Finding the share of Mg replaced by Ca that gives MgC2 (P4_2/mnm) a chosen volume per atom

We seek the share of Mg replaced by Ca at which MgC2 (P4_2/mnm) has a volume per atom of 15.71 Å³, to within 0.20 Å³, and determine it with PET-OMAD-S calculations in UPET. Only a discrete set of settings can be examined here, namely 0, 25, 50, 75 and 100 %.

A first calculation at 50 % yields 14.84 Å³. That lies below the target, but from one point we cannot yet tell the direction. A second run at 100 % gives 16.87 Å³.

A linear estimate from the last two runs places the target near 71 %. We take the nearest available setting, 75 %, and obtain 15.81 Å³. This is close enough to the target, and no further run is needed.